YCrO4 (I4_1/a): adjusting biaxial strain in the (001) plane to reach a required mean nearest-neighbour distance

The task is to find the biaxial strain in the (001) plane at which YCrO4 (I4_1/a) has a mean nearest-neighbour distance of 1.812 Å, to within 0.001 Å. Calculations with PBE, run in Quantum ESPRESSO, are used for this. Calculations are available only at the following settings: -2, -1, 0, +1 and +2 %.

We begin at 0 %, which yields 1.826 Å.

Result so far: too high. Physical basis for the next step: stretching a crystal usually moves its atoms apart. Next setting: −2 %, giving 1.812 Å. The target is reached within the tolerance after two runs, and the search ends here.